Among 11 films that contain oxygen, one with a minimum direct gap of 1.7 eV to within 0.1 eV is sought. Each candidate in turn is calculated with PBEsol in GPAW 26.7.0.

The mean nearest-neighbour distance of every candidate is known from previous calculations and is collected in the following table.

```
candidate     crystal structure                     film  mean nearest-neighbour distance (Å)
NbInO4(001)                P2/c                    7.7 Å                                1.920
PbCO3(010)                 Pnma                    5.2 Å                                1.500
BaO2(001)                I4/mmm                    6.8 Å                                1.860
Bi2SeO2(101)             I4/mmm                   11.1 Å                                2.349
Cu2O(111)                 Pn-3m                    7.3 Å                                1.841
Al2O3(11-20)                R-3                    4.8 Å                                1.770
CaSO4(001)                 Cmcm                   10.5 Å                                1.626
Na2O(111)          antifluorite                   19.2 Å                                2.395
ZrHfO4(010)                  Pc                    5.2 Å                                1.991
Y2Si2O7(110)               C2/m                   10.7 Å                                1.744
Ca2MgO3(001)                  –  14 Å, Mg at the surface                                2.234
```

Since earlier results for films that contain oxygen mostly pair a larger mean nearest-neighbour distance with a smaller minimum direct gap, the candidates are chosen accordingly.

1. The calculation for the first candidate, Al2O3(11-20), yields 3.5 eV.
2. The value exceeds the target, so the search moves to a larger mean nearest-neighbour distance, taking ZrHfO4(010) (1.991 Å). Its result is 3.9 eV.
3. The value for ZrHfO4(010) departs from the target, which the rule of thumb did not predict. The mean nearest-neighbour distance is thus not all that counts, and the search proceeds. Since the value is too high, Na2O(111) is chosen next for its larger mean nearest-neighbour distance of 2.395 Å. It yields 1.7 eV.

The result agrees with 1.7 eV within the tolerance, which identifies this crystal as the one sought.